It was to be determined at which pressure the volume per atom of Te (P3_121) comes to 28.85 Å³ within 0.10 Å³. Calculations were performed with the unnamed code at the PBE+D3(BJ) level. Calculations can be performed only at the following settings: 0, 1.5, 3, 4.5 and 6 GPa.

The first run, at 0 GPa, gave 32.14 Å³. So far the result is too high. It is known that pressure lowers the volume per atom. Accordingly, 3 GPa is chosen as the next setting, and 29.92 Å³ is obtained. The last two results, joined by a straight line, place the target at about 4.4 GPa. At 4.5 GPa, the nearest setting available, 29.11 Å³ was obtained. Although the change was in the right direction, it was insufficient. A run at 6 GPa, further on, yielded 28.42 Å³. No setting reaches the target within the tolerance. The target of 28.85 Å³ lies between the results for the neighbouring settings 4.5 GPa and 6 GPa, but neither result is close enough. The closest is obtained with 4.5 GPa, at 29.11 Å³. A straight line between the two results reaches the target at about 5.1 GPa.